The question is which of 9 crystals that contain phosphorus has an elastic constant C33 equal to 253 GPa to within 10 GPa. Candidates are calculated one after another with PET-MAD-S 1.6, using UPET. For each candidate, the mean nearest-neighbour distance from earlier calculations is as follows.

```
candidate           mean nearest-neighbour distance (Å)
AlB5P5N (P31m)                                    1.841
Zn2PbP2 (P-4m2)                                   2.601
Ta2AsP (P-6m2)                                    2.553
In5Sb3PN (R3m)                                    2.550
Sc2PBrCl2 (P4/mmm)                                2.558
Na4PBr2N (P3m1)                                   2.538
AlInP2 (R3m)                                      2.412
RbSrInP2 (P-4m2)                                  2.976
KTiPBr2 (P-6m2)                                   2.645
```

The choice is guided by earlier results for crystals that contain phosphorus: in these, the elastic constant C33 is mostly lower where the mean nearest-neighbour distance is larger.

Run 1, Ta2AsP: 351 GPa.

To lower the result, KTiPBr2 is chosen, whose mean nearest-neighbour distance is larger (2.645 Å). Its value is 78 GPa.

From a linear estimate, the target corresponds to a mean nearest-neighbour distance near 2.586 Å. Zn2PbP2, with 2.601 Å, is the nearest remaining choice and gives 100 GPa.

Since the value falls short of the target, the search moves to a smaller mean nearest-neighbour distance. Sc2PBrCl2, at 2.558 Å, gives 188 GPa.

The search ends here without a candidate. According to the rule that guided it and the values computed so far, the wanted crystal would have a mean nearest-neighbour distance from 2.553 Å to 2.558 Å, and none of the candidates not yet computed lies in that interval. Of the crystals computed, Sc2PBrCl2 came closest, at 188 GPa.